**Matching a required maximum zone-centre phonon frequency without LO shift within crystals of space group Pm**

The search covers 12 crystals of space group Pm and seeks a maximum zone-centre phonon frequency without LO shift of 823.1 cm⁻¹, within 30.0 cm⁻¹. The maximum zone-centre phonon frequency without LO shift of each candidate is calculated separately with PET-OMAD-S in UPET. The table below lists the volume per atom of every candidate, taken from earlier calculations.

```
candidate,volume per atom (Å³)
ZrTiV2Si4,14.40
WSnO5,13.64
MoSnO5,13.54
Zr3Si5Ge4C4,14.81
Zn2Cd2TeSe3,26.59
CrSnO5,12.28
TaNbO5,13.77
Zn5Hg3S8,21.32
Zn3HgTeSe2S,24.42
HfTa3Si4,15.42
Al2Ga2P3N,17.77
Cd6Te3Se2S,30.38
```

Within crystals of space group Pm, earlier results link a larger volume per atom to a smaller value of maximum zone-centre phonon frequency without LO shift in most cases. The candidates are chosen accordingly. For ZrTiV2Si4, the first candidate, the calculation gives 478.4 cm⁻¹. To raise the value, the next candidate is CrSnO5, with a smaller volume per atom of 12.28 Å³. Its result is 956.5 cm⁻¹. A straight line through the previous two results reaches the target at a volume per atom of about 12.87 Å³. Calculating MoSnO5, the closest remaining candidate at 13.54 Å³, gives 857.3 cm⁻¹. A straight line through the last two results places the target at a volume per atom of about 13.97 Å³. Of the remaining candidates, TaNbO5 comes closest with 13.77 Å³, and it gives 803.2 cm⁻¹. This is the crystal that was looked for, and the search ends.